Finding the share of As replaced by P at which Al5GaAs6 (Pmm2) reaches a set mean nearest-neighbour distance

Search over share of As replaced by P for Al5GaAs6 (Pmm2). Target mean nearest-neighbour distance: 2.399 Å within 0.003 Å. Each run is a PBE calculation in VASP. Calculations can be done for 0, 16.7, 66.7, 83.3 and 100 % and for no other settings.

Starting point: 16.7 %. Result: 2.451 Å. The value lies above the target. A second run at 0 % should show the direction. It gives 2.482 Å. A straight line through the last two runs reaches the target at about 45 %. The nearest available setting is 66.7 %. It gives 2.398 Å. The target was 2.399 Å. This result is within the tolerance. No further runs are needed.